This part of the report searches for the share of As replaced by P that gives Al3Ga2InAs6 (Cm) a band gap of 1.88 eV, within 0.03 eV, based on calculations with HSEsol in VASP. All calculations were done on structures that had previously been relaxed with PBEsol. Only the settings 0, 33.3, 50, 75 and 100 % were available for the runs.

I started with a run at 0 %, which gives 1.46 eV.

A value below the target was obtained in the first run, which used a setting at one end of the range. The search is therefore continued on the one remaining side, with 50 %. The result is 1.88 eV.

That is within the tolerance, so this run concluded the search.